## Locating the biaxial strain in the (100) plane that yields a desired mean nearest-neighbour distance for Mg2SiSnAs4 (I-4)

The aim is a mean nearest-neighbour distance of 2.4469 Å (tolerance 0.0010 Å) for Mg2SiSnAs4 (I-4), to be reached by varying the biaxial strain in the (100) plane. Calculations use HSE06 in VASP 6.6.1. The accessible settings are restricted to -2, -1, 0, +1 and +2 %.

Starting from 0 %, the calculation gives 2.4544 Å. The value obtained so far is too high. It is known that stretching a crystal usually moves its atoms apart, so the search moves to -1 % and obtains 2.4464 Å. This lies within the tolerance, and the search ends after two runs. Exactly 2.4469 Å would follow at approximately -0.94 %, by interpolation between runs.